The question is which of 14 crystals that contain aluminium has a bulk modulus of 84.70 GPa, within 6.00 GPa. The bulk modulus is calculated with vdW-DF-C09 in SIESTA, one candidate at a time.

For each candidate, the volume per atom had already been calculated. These values are as follows.

| candidate | volume per atom (Å³) |
|---|---|
| Ba3Al2In2 (Immm) | 35.32 |
| Al2PN (R3m) | 15.29 |
| Ba3Al2Pb2 (Immm) | 35.49 |
| InAlN2 (P-4m2) | 12.99 |
| AlP (wurtzite) | 20.88 |
| AlN (P-6m2) | 11.33 |
| GaAlAs2 (R3m) | 23.29 |
| ScAlBi2O6 (R3) | 13.21 |
| AlPSe4 (I-4) | 25.37 |
| Al2Ru (I4/mmm) | 13.91 |
| ScAlIn2O6 (R3) | 11.49 |
| Al2TeSe (R3m) | 28.03 |
| AlGaSe5 (I-4) | 24.15 |
| Al3S4 (Fd-3m) | 18.30 |

For crystals that contain aluminium, earlier calculations indicate that the bulk modulus is mostly lower where the volume per atom is larger. The search made use of this.

A calculation for Ba3Al2Pb2, the first candidate, yields 33.98 GPa. Too low a value calls for a smaller volume per atom, so Al2TeSe, with 28.03 Å³, follows and gives 28.63 GPa. With Al2TeSe, the result moved away from the target despite the rule of thumb, a sign that the volume per atom does not account for everything. As the value is below the target, AlP is chosen next for its smaller volume per atom of 20.88 Å³, and it gives 82.63 GPa. Its result meets the target of 84.70 GPa within the tolerance, which identifies it as the crystal sought.